Goal: among 10 single layers that contain selenium, a crystal with an electron affinity of 4.346 eV (within 0.060 eV). Each candidate was run singly with MS2 in GPAW. Structures used here came from an earlier relaxation with PBE+D3(BJ). For each candidate the band gap had been calculated before. The table gives these values.

```
candidate	band gap (eV)
Ga3Te2Se	1.708
InSe	1.983
Bi2Te2Se	0.995
HfSe2	0.685
Al2SeS	2.408
GaSe	2.484
GeSnSe4	0.406
ZrSe2	0.646
PtSe2	1.482
MoSe2	1.545
```

Earlier results for single layers that contain selenium showed that those with a larger band gap mostly had a smaller electron affinity. This guided the choice of candidates.

The search began with ZrSe2. Result: 5.173 eV.

Above target, so the search went to MoSe2, whose band gap of 1.545 eV is larger. Result: 3.902 eV.

The last two results, joined by a straight line, placed the target near a band gap of 1.231 eV. The nearest candidate left, Bi2Te2Se at 0.995 eV, was run next and gave 4.484 eV.

Since the value was too high, the next candidate needed a larger band gap. PtSe2, at 1.482 eV, was run and gave 4.321 eV.

The value fell within the tolerance, so the search ended with this crystal.